### Selecting from crystals that contain silicon by minimum direct gap

We searched 15 crystals that contain silicon for one with a minimum direct gap of 0.933 eV, to within 0.200 eV. Candidates were calculated one after the other with TM in VASP.

Earlier calculations give the mean nearest-neighbour distance of every candidate. These values are collected in the table below.

| candidate | structure | mean nearest-neighbour distance (Å) |
|---|---|---|
| Hf2SiSnO8 | Immm | 1.908 |
| LuSiO | R-3m | 2.263 |
| Li2SiTe3 | Imm2 | 2.558 |
| SiGe2SnO8 | Immm | 1.853 |
| TiSi3O8 | Cmmm | 1.797 |
| MgSiO3 | Cmcm | 1.850 |
| AlSiCN | P3m1 | 1.845 |
| SiGe3 | P3m1 | 2.401 |
| GeSiO3 | cubic perovskite | 1.937 |
| SiC | wurtzite | 1.878 |
| InSiCN | P3m1 | 1.894 |
| SiS2 | I-42d | 2.136 |
| ZrSi3O8 | Cmmm | 1.817 |
| La2MgSiO6 | R-3 | 1.966 |
| ScSiO | R-3m | 2.198 |

Earlier results for crystals that contain silicon show that those with a larger mean nearest-neighbour distance mostly have a smaller minimum direct gap. We use this to guide the choice of candidates.

1. The first candidate is SiGe3, whose minimum direct gap comes out as 0.230 eV.
2. Since the result is too low, we moved to a smaller mean nearest-neighbour distance and calculated ScSiO (2.198 Å), obtaining 0.875 eV.

This crystal therefore meets the requirement, and no further candidates need to be calculated.